From a set of 12 crystals that contain aluminium, a crystal with a volume per atom of 31.25 Å³, within 0.70 Å³, is to be found by successive PBEsol calculations with VASP.

The candidates are listed below together with their known mean atomic masses.

```
candidate    structure  mean atomic mass (u)
AlCuPt            Imm2                 95.20
BaAlGe           P-6m2                 78.98
AlIn2Cu3O6        C2/m                 45.27
Sc6AlGaN8           C2                 29.91
Al3Cu            P-3m1                 36.12
Al3CoCu3           R3m                 47.22
Ga3AlAs4          Amm2                 66.98
AlGa2In3As6         P1                 80.03
HfAlTlBi2        P-4m2                165.56
NaAlPb          P4/nmm                 85.72
ZnAl2O4         I4/mmm                 26.19
NbAl2Ir          I-4m2                 84.77
```

Candidates are selected on the basis that, for crystals that contain aluminium, earlier results mostly link a higher mean atomic mass with a larger volume per atom.

The first candidate, Sc6AlGaN8, yields a volume per atom of 10.67 Å³. The result lies below the target, and the next candidate is therefore HfAlTlBi2, whose mean atomic mass is higher at 165.56 u. A value of 31.00 Å³ is obtained. With this value, the target of 31.25 Å³ is reached, and this crystal was taken as the answer after two runs.